### Finding the biaxial strain in the (0001) plane that gives Na2TaNbO6 (R3) a chosen minimum direct gap

The question here is which biaxial strain in the (0001) plane sets the minimum direct gap of Na2TaNbO6 (R3) to 3.181 eV, within 0.020 eV, and we answer it with r2SCAN calculations in the unnamed code. Calculations are possible at -3, -1.5, 0, +1.5 and +3 % and at no intermediate or further settings.

Our first run uses 0 % and returns 3.288 eV.
This lies above the target, and a single run does not show which way to go, so we make a second run at +3 %, which gives 3.091 eV.
A straight line through the two latest results crosses the target near +1.6 %. We therefore calculate at +1.5 %, the nearest setting, and get 3.179 eV.
This lies within the tolerance of the target, so the search ends.